Searching crystals that contain strontium for a chosen formation energy

Using LDA in VASP, we search 14 crystals that contain strontium for one with a formation energy of -0.86 eV/atom, allowing a deviation of 0.10 eV/atom. Candidates are calculated one at a time.

For each candidate we already have the volume per atom from previous calculations:

| candidate | structure | volume per atom (Å³) |
|---|---|---|
| Sr2TiRuO6 | P4/mmm | 11.50 |
| Sr4Cr2WMoO12 | I4/mmm | 11.51 |
| Sr2HfRuO6 | P4/mcc | 12.36 |
| BaSrCuBrO2 | R3m | 22.93 |
| BaSrHf2O6 | P4/mmm | 13.68 |
| SrMg4Al | P-6m2 | 24.69 |
| Sr2ZrRuO6 | P4/mcc | 12.52 |
| SrZn2Ag2 | I4/mmm | 20.07 |
| SrHfO3 | P4/mbm | 13.14 |
| SrCaTi2O6 | P4/mmm | 11.29 |
| Sr2ZrTiO6 | I4/m | 12.43 |
| SrCaPb2O6 | P4/mmm | 14.56 |
| Ba2SrCaTi4O12 | Imm2 | 11.88 |
| SrPtAs | P6_3/mmc | 22.63 |

For crystals that contain strontium, a larger volume per atom has mostly gone together with a higher formation energy in earlier results, and this helps us decide which candidate to try.

A first calculation for Sr2HfRuO6 gives -3.00 eV/atom. Too low. The next choice is SrZn2Ag2, with a larger volume per atom of 20.07 Å³, and it yields -0.20 eV/atom. The value lies above the target. We therefore choose a crystal with a smaller volume per atom, namely SrCaPb2O6 (14.56 Å³), which gives -1.88 eV/atom. The search ends without finding the crystal. As the rule guiding the search and the results so far suggest, its volume per atom should be between 14.56 Å³ and 20.07 Å³. No candidate that has not yet been tried lies in this interval. Of the crystals computed, SrZn2Ag2 gave the closest value, -0.20 eV/atom.